I am looking for a crystal among 10 crystals of space group P-4m2 whose density is 7.33 g/cm³, within 0.20 g/cm³. Each candidate is calculated in turn with SevenNet-0 in SevenNet 0.13.0.

The following table gives the known mean atomic mass for every candidate.

```
candidate   mean atomic mass (u)
Mg2SeS                     39.91
B2AsP                      31.88
AlBP2                      24.93
TiSiC2                     24.99
NbV5Ga2                    60.88
ZnGeP2                     49.99
Al2SbAs                    62.66
FeNi3Pd3Pt                 93.28
GaAlP2                     39.66
ZnCdTe2                   108.25
```

For crystals of space group P-4m2, earlier results suggest that a higher mean atomic mass mostly goes with a higher density, and the choice of candidates follows this.

GaAlP2 is calculated first and gives 3.15 g/cm³. Below target. The next choice is Al2SbAs, with a higher mean atomic mass of 62.66 u, giving 3.92 g/cm³. That is too low, so the next candidate should have a higher mean atomic mass: FeNi3Pd3Pt, with 93.28 u. It gives 11.53 g/cm³. Summary after three runs: the search found no crystal. With 7.33 g/cm³ as the target, the search rule and the results in hand place the wanted mean atomic mass between 62.66 u and 93.28 u, and no remaining candidate has a value there. The closest result was 3.92 g/cm³, for Al2SbAs.